## Locating a specified density of states near the Fermi level among films with (101) faces

Among 12 films with (101) faces, one with a density of states near the Fermi level of 1.13 states/eV per atom, within 0.02 states/eV per atom, is sought. Calculations use r2SCAN in the unnamed code, one candidate per run.

Known mean nearest-neighbour distances of the candidates, from earlier calculations, are as follows.

\begin{tabular}{lrrr}
\hline
candidate & crystal structure & film & mean nearest-neighbour distance (Å) \\
\hline
WMo8(101) & I4/mmm & 8.9 Å & 2.614 \\
Th2Cu(101) & I4/mcm & 11.1 Å & 2.910 \\
Th2Al(101) & I4/mcm & 4.5 Å & 3.053 \\
Hf13Ta2Si10(101) & – & 8 Å, Ta at the surface & 2.587 \\
Th2Ga(101) & I4/mcm & 9.1 Å & 3.050 \\
CoCuSn4(101) & P4/mmm & 3.6 Å & 2.693 \\
CoSn2(101) & I4/mcm & 10.2 Å & 2.608 \\
Nb8Ru(101) & – & 9 Å, Nb at the surface & 2.650 \\
TiSb2(101) & – & 11 Å, Sb at the surface & 2.806 \\
Sc3AlCu2(101) & P4/mmm & 9.2 Å & 2.743 \\
Ta10Si3Pb2(101) & – & 10 Å, Pb at the surface & 2.603 \\
TiCu(101) & P4/nmm & 16.6 Å & 2.561 \\
\hline
\end{tabular}

Earlier results for films with (101) faces show that a larger mean nearest-neighbour distance mostly goes with a higher density of states near the Fermi level. This guides the choice among films with (101) faces.

Starting with WMo8(101), the calculated density of states near the Fermi level is 0.82 states/eV per atom.

The last value is too low. Moving to a larger mean nearest-neighbour distance, the next candidate is TiSb2(101), with 2.806 Å. It gives 0.55 states/eV per atom.

Against the rule of thumb, TiSb2(101) moved the result away from the target. The mean nearest-neighbour distance does not determine the outcome alone. The search goes on. To raise the value, a crystal with a larger mean nearest-neighbour distance is taken: Th2Al(101), at 3.053 Å. Its result is 1.51 states/eV per atom.

From a straight line through the two latest results, the target corresponds to a mean nearest-neighbour distance of about 2.955 Å. The next candidate is Th2Cu(101), at 2.910 Å, with a result of 1.14 states/eV per atom.

With 1.14 states/eV per atom, Th2Cu(101) meets the target of 1.13 states/eV per atom.